# Searching crystals that contain cadmium for the desired band gap

This section follows a search through 11 crystals that contain cadmium for a band gap of 2.20 eV, with a tolerance of 0.20 eV, where each candidate was calculated in turn with G0W0@PBE in VASP 6.6.1. Before these calculations, all structures were relaxed with PBE. Known values of the mean atomic mass for all candidates are collected in the following table.

| candidate | structure | mean atomic mass (u) |
|---|---|---|
| ZnCdTeSe | Pmm2 | 96 |
| CdCO3 | R-3c | 34 |
| Mg2ZnCdO4 | Pm | 36 |
| CdS | zinc blende | 72 |
| RbScCdN2 | P-4m2 | 54 |
| CdPbTeSe | P3m1 | 132 |
| LiCdF3 | cubic perovskite | 35 |
| KCdCl3 | cubic perovskite | 52 |
| BaCdF4 | P4/mmm | 54 |
| ZnCdSn2O6 | R3 | 51 |
| CaZnCdS3 | P3m1 | 52 |

Earlier results for crystals that contain cadmium show that those with a higher mean atomic mass mostly have a smaller band gap, and this guided the choice of candidates. The first candidate is Mg2ZnCdO4, whose band gap comes out as 2.41 eV. Being too high, the result leads to ZnCdSn2O6, a candidate with a higher mean atomic mass of 51 u. Its calculation gives 2.21 eV. This is the crystal the search was looking for, so no further candidates were examined.